The aim is to find the biaxial strain in the (001) plane at which the mean nearest-neighbour distance of ZrN (rock salt) reaches 2.247 Å, to within 0.003 Å. The mean nearest-neighbour distance is calculated with PET-OMat-S in UPET. Calculations are available only at the following settings: -2.25, -1.5, -0.75 and 0 %.

The first setting tried is 0 %, and the value there is 2.298 Å. The next run uses -1.5 % and gives 2.263 Å. This choice follows from the value so far being too high, since stretching a crystal usually moves its atoms apart. The last two runs, joined by a straight line, point to about -2.19 %. The nearest setting that can be used is -2.25 %, giving 2.246 Å. The result agrees with the target of 2.247 Å within the tolerance, so the search stops here.